For HfSiSn2O8 (Cmmm), we look for the biaxial strain in the (001) plane that gives an effective hole mass of 1.843 mₑ within 0.007 mₑ, using revTPSS calculations in VASP. Runs are possible only at -1.5, 0, +1.5 and +3 %, and the search therefore stays within this set.

Starting at 0 %, we find 1.790 mₑ. The result falls short of the target. We test +3 % to learn which way the value moves and get 1.905 mₑ.

A linear estimate from the last two runs places the target near +1.4 %. We run at +1.5 %, the closest setting available, and obtain 1.839 mₑ. That meets the tolerance, so no further run is needed.

Below we list the runs described so far, one row per run, in order of execution.

| strain (%) | hole mass (mₑ) |
|---|---|
| 0 | 1.790 |
| 3 | 1.905 |
| 1.5 | 1.839 |